The aim is to find the pressure at which Al3In2As3P2 (R3m) has a mean nearest-neighbour distance of 2.416 Å, within 0.004 Å. Method: r2SCAN+D4 in the unnamed plane-wave code. Calculations can be done at 0, 2, 4 and 8 GPa and at no other setting.

The search starts at 0 GPa, with a result of 2.455 Å. The value so far is too high. Since pressure usually brings the atoms closer together, the next setting is 2 GPa. It gives 2.434 Å.

A straight line through the last two runs reaches the target at about 3.7 GPa. The nearest available setting is 4 GPa, which gives 2.416 Å. This meets the target of 2.416 Å within the tolerance, and the search ends after three runs.